Among 14 crystals of four elements, which one has a density of 5.826 g/cm³, within 0.300 g/cm³? Calculations with PBEsol in VASP check one candidate at a time.

For every candidate, the mean atomic mass is already available:

```
candidate     structure  mean atomic mass (u)
Ba3Ta2NiO9        P-3m1                    65
Ni4Ir4Si5Ge3         Pm                    85
VW2MoSi8           Cmmm                    62
Ti4Ni4Si3Ge          Pm                    49
AlGa2InO6         P-3m1                    38
Sr2ScAsO6        P4/mmm                    39
La2NbCoS6        P4/mmm                    62
Na2PO8F              P3                    19
In3Ag3Bi2N2        P4mm                   111
Ta4PtSnC4          P3m1                   109
Al2InAs2P          Imm2                    58
Nb4Bi2SbAs           Pc                   123
CoCu2AuSn4         P2/m                   107
FeCo2PtB4            Pm                    52
```

Earlier results for crystals of four elements show that a higher mean atomic mass mostly goes with a higher density. We use this to choose.

The first candidate is FeCo2PtB4. Its density comes out as 10.289 g/cm³. This is too high, so we need a lower mean atomic mass. AlGa2InO6 has 38 u. Its result is 5.858 g/cm³. This crystal fits. The search stops here.